We seek the biaxial strain in the (001) plane at which the volume per atom of Zr3N2O3 (Cmc2_1) reaches 14.60 Å³ within 0.02 Å³, using calculations with PBEsol in VASP. Computations were restricted to 0, +0.75, +1.5 and +2.25 %.

The first run, at 0 %, gives 14.18 Å³. As stretching a crystal usually gives it more volume and the result so far is too low, the search moves to +1.5 %, giving 14.45 Å³. From a straight line through the last two results, the target lies at about +2.33 %. We run at +2.25 %, the nearest setting available, and obtain 14.59 Å³. The target of 14.60 Å³ is thus met within tolerance, after three runs.